Biaxial strain in the (010) plane and the volume per atom of Ni3IrSi4 (Pm)

This search looked for the biaxial strain in the (010) plane that brought the volume per atom of Ni3IrSi4 (Pm) to 12.54 Å³, within 0.01 Å³, using r2SCAN calculations in VASP. No runs were possible at settings other than -1.5, -0.75, 0, +0.75 and +1.5 %.

The starting point was 0 %, where the value came out as 12.60 Å³.

The value so far was too high. Since stretching a crystal usually gives it more volume, the next run used -0.75 %, which gave 12.54 Å³. That value was close enough to 12.54 Å³, and the search stopped there, having taken two runs.